The task is to find the biaxial strain in the (0001) plane at which GaInAs2 (R3m) has a volume per atom of 24.970 Å³, within 0.030 Å³, using PBEsol calculations in GPAW 26.7.0. Here the choice is restricted: a run can be set up at -1.5, -1, -0.5 and 0 %, but nowhere else.

The first run, at 0 %, gives 25.527 Å³. It is well established that stretching a crystal usually gives it more volume. Given that the current value is too high, -1 % is the natural next choice, and it yields 25.156 Å³. The last two points, joined by a straight line, suggest about -1.50 %. Taking the nearest setting, -1.5 %, the result is 24.974 Å³. With that, the target of 24.970 Å³ is met within the tolerance after three runs.